### Finding the biaxial strain in the (0001) plane that gives ScAlN2 (P-3m1) the wanted maximum zone-centre phonon frequency without LO shift

At what biaxial strain in the (0001) plane does the maximum zone-centre phonon frequency without LO shift of ScAlN2 (P-3m1) come to 738.75 cm⁻¹ (within 2.00 cm⁻¹)? To find out, we ran PET-OMAD-S calculations in UPET. Only a fixed set of settings is available for runs, namely -0.75, 0, +0.75 and +1.5 %.

The first run, at -0.75 %, gives 749.29 cm⁻¹.

The first run already used the setting at one end of the range, and the result came out too high. That leaves only the settings on one side, so the next run uses +0.75 %, which gives 726.35 cm⁻¹.

A straight line through the last two runs reaches the target at about -0.06 %. The nearest available setting is 0 %, which gives 737.61 cm⁻¹.

With that, the result is inside the tolerance and no further runs are needed.